The aim is to find the strain along [0001] under uniaxial stress at which TiTaCo8Cu2 (R3m) has a volume per atom of 11.955 Å³, to within 0.006 Å³. Runs are made with MACE-MPA-0 in MACE 0.3.16. The calculations are limited to -3, -2, -1 and 0 %, and no other settings are possible.

Run 1 is at 0 %. It gives 12.081 Å³. Current value: too high. Because stretching a crystal usually gives it more volume, the search moves toward -2 %. Result: 11.995 Å³. The linear estimate from the last two runs is about -2.9 %. The nearest setting that can be used is -3 %. It gives 11.957 Å³. With this, the target 11.955 Å³ is met within the tolerance. The search is complete.

The runs made so far are gathered in the following table, in order.

| strain (%) | volume per atom (Å³) |
|---|---|
| 0 | 12.081 |
| -2 | 11.995 |
| -3 | 11.957 |